## Finding a target minimum direct gap among crystals that contain arsenic

The aim is to find, among 16 crystals that contain arsenic, one with a minimum direct gap of 1.22 eV, within 0.05 eV. Candidates are calculated one by one with r2SCAN+D3(BJ)-ATM in the unnamed code.

The table lists the volume per atom of every candidate, taken from earlier calculations.

```
candidate,structure,volume per atom (Å³)
Al2Ga2InAs5,Imm2,23.6
Al4SbAs2P,Amm2,23.6
Ga3As2P,Imm2,21.6
AlGaIn4As6,Cm,26.1
In2AsP,P-4m2,26.8
Al3AsP2,P3m1,21.1
InAs,zinc blende,28.2
AlGa2As3,Imm2,22.5
Ga6As5P,P3m1,22.1
In4As3P,Cmm2,27.5
AlInSbAs,P3m1,28.5
CaInAsO,P6_3mc,21.0
TaAsBr8,P2/m,30.1
Al4GaSbAs4,R3m,23.8
GaAl3As4,Amm2,22.6
Al4B4As3PN4,P-6m2,15.6
```

The choice follows a trend seen in earlier results for crystals that contain arsenic: where the volume per atom is larger, the minimum direct gap is mostly smaller. First calculated: CaInAsO, at 1.34 eV. To bring the value down, Ga3As2P is taken next, with a larger volume per atom of 21.6 Å³. It gives 1.47 eV. With Ga3As2P, the result went the wrong way, so the volume per atom is not all that counts. The search goes on from here. To bring the value down, GaAl3As4 is taken next, with a larger volume per atom of 22.6 Å³. It gives 1.61 eV. Contrary to the rule of thumb, GaAl3As4 is further from the target than the previous candidate. The volume per atom is not the only factor. Since the value is above the target, a candidate with a larger volume per atom follows: Al4GaSbAs4, at 23.8 Å³. Result: 1.23 eV. This is the crystal that was looked for, after four runs.